For ZrSn3S8 (single layer), the strain along the line at right angles to a shortest lattice vector under uniaxial stress is sought that gives an electron affinity of 6.17 eV to within 0.01 eV. Each setting is evaluated with LDA in VASP. The crystal structures were relaxed beforehand with PBE. Runs can be carried out at -1.5, -0.75, 0, +0.75 and +1.5 %, and at no other settings.

For the first run, at -1.5 %, the value obtained is 6.14 eV.
Because the opening run at the extreme end of the range already produced a value below the target, the search could move in one direction only. At -0.75 % the result was 6.17 eV.
That value is acceptable, and the search is complete.